### The biaxial strain in the (10-10) plane that gives ZnHgSe2 (P3m1) a chosen volume per atom

At which biaxial strain in the (10-10) plane does the volume per atom of ZnHgSe2 (P3m1) reach 25.76 Å³? A deviation of 0.04 Å³ is allowed. The runs use PBEsol in VASP. The settings at which a calculation may be performed are restricted to -1.6, -0.8, 0, +0.8 and +1.6 %.

The first result is 25.58 Å³. It comes from the run at 0 %.

So far the result was too low. It is known that stretching a crystal usually gives it more volume. That pointed to +0.8 % as the next setting. The run gave 25.76 Å³.

The target is met within the tolerance. That ends the search after two runs.